Volume per atom of Zr (hcp) as a function of strain along [11-20] under uniaxial stress

We want the strain along [11-20] under uniaxial stress at which Zr (hcp) has a volume per atom of 23.500 Å³, to within 0.010 Å³. The runs below use PBE in VASP. For this question, the choice is limited to -1, 0, +1 and +2 %, since those are the only settings at which runs are possible.

A first calculation at 0 % returns 23.409 Å³. At this point the result is too low. It is known that stretching a crystal usually gives it more volume. Following that, the next run uses +2 %, and the value there is 23.571 Å³. Drawing a straight line through the last two results, the target falls at about +1.1 %. The nearest setting we can use is +1 %. It gives 23.497 Å³. That meets the target within the tolerance, which ends the search after three runs.